At which share of As replaced by P does the lattice parameter c of Zn2Sn2SbAs3 (C2) reach 7.08 Å, within 0.01 Å? Calculations with PBEsol in VASP are used to find out. Runs can be performed at 0, 33.3, 66.7, 83.3 and 100 % and at no other settings.

Starting at 33.3 %, the calculation returns 7.21 Å. The result lies above the target. To learn which way to move, a second run is made at 0 %. It gives 7.29 Å. A straight line through the last two runs reaches the target at about 87 %. The nearest available setting is 83.3 %, which gives 7.12 Å. The direction was right and the step too short. At 100 %, further on, the value is 7.08 Å. This meets the tolerance. The search is complete.